### A search among crystals of space group Pmma for a chosen maximum zone-centre phonon frequency without LO shift

The task: among 8 crystals of space group Pmma, find one with a maximum zone-centre phonon frequency without LO shift of 358 cm⁻¹, within 5 cm⁻¹. Each candidate is calculated in turn with PET-OMat-S in UPET 0.3.1. From earlier calculations, we already have the bulk modulus for each candidate:

| candidate | bulk modulus (GPa) |
|---|---|
| Pt2SiGe | 155.5 |
| TiNbCo4 | 194.9 |
| HfNiSi2 | 134.6 |
| MnFe2Ni3 | 108.7 |
| TiCo4W | 211.1 |
| WMoN2 | 350.9 |
| MnCo2Ni | 95.0 |
| NbPdSi2 | 133.6 |

The choice is guided by earlier results. In crystals of space group Pmma, a higher bulk modulus mostly comes with a higher maximum zone-centre phonon frequency without LO shift.

We start with TiCo4W. The result is 382 cm⁻¹.

The value is above the target. Next is TiNbCo4, with a lower bulk modulus of 194.9 GPa. It gives 358 cm⁻¹.

It meets the tolerance. This crystal is the answer, found after two runs.